### Search over share of In replaced by Y for a wanted band gap in In2O3 (R-3c)

Runs with LDA in GPAW 26.7.0 are to find the share of In replaced by Y at which the band gap of In2O3 (R-3c) is 2.1 eV, within 0.2 eV. All structures had been relaxed with HSE06 before these calculations. The settings are limited to 0, 25, 50, 75 and 100 %.

Run 1, at 75 %, gives 3.6 eV. Above target, direction unknown. Second run at 100 %: 4.4 eV. A straight line through the last two runs reaches the target near 28 %. The nearest available setting is 25 %, which gives 2.0 eV. This lies within tolerance. No further runs are needed.